I want to find the pressure at which YIn3 (Cu3Au type) has a density of 8.173 g/cm³, to within 0.040 g/cm³. The runs use PBEsol in the unnamed plane-wave code. The setup allows runs at 0, 2, 4, 6 and 8 GPa, with no settings in between or beyond these.

At 0 GPa the result is 7.562 g/cm³. So far the result is too low. It is known that pressure raises the density. That points to 2 GPa as the next setting, and it gives 7.785 g/cm³.

Linearly, the last two runs point to about 5.5 GPa. The run at 6 GPa, as close as the settings allow, gives 8.176 g/cm³. That is close enough to the target of 8.173 g/cm³, and the search stops after three runs.